CsInO2 (P6_3/mmc): adjusting pressure to obtain a required minimum direct gap

For CsInO2 (P6_3/mmc), the question is which pressure yields a minimum direct gap of 2.45 eV, within 0.03 eV. The answer is sought through PBEsol calculations performed with VASP 6.6.1. The admissible settings are limited to 0, 4, 8 and 16 GPa.

The first run, at 0 GPa, gives 2.10 eV. An extreme setting was used for the first run, and the resulting value fell short of the target. The remaining settings all lie on one side of it. Of these, 8 GPa came next and gave 2.44 eV. This meets the target within the tolerance. The search concludes after two runs.